My aim was to find the pressure for which the volume per atom of Ba2HfTiO6 (P4mm) comes to 12.93 Å³ with an accuracy of 0.07 Å³. I did this with PBEsol in GPAW. Only 0, 5, 10 and 20 GPa could be used as settings in my runs.

I began with a run at 20 GPa, which gave 12.37 Å³. Because pressure lowers the volume per atom, and my value was too low, I tried 10 GPa next and obtained 12.92 Å³. Because this result is within the tolerance of the target, I did not need any further runs.